Here the biaxial strain in the (0001) plane is varied until the mean nearest-neighbour distance of InGaZnO4 (R3m) lies within 0.0007 Å of 2.0148 Å. Every run uses PBE and the program VASP. Only the settings -1.6, -0.8, 0, +0.8 and +1.6 % can be computed. Intermediate values are not available.

At 0 % the calculation gives 2.0118 Å. Our value is too low at this stage. Since stretching a crystal usually moves its atoms apart, the next setting to try is +0.8 %, and it gives 2.0152 Å. That result is close enough to the target of 2.0148 Å, and the search ends after two runs.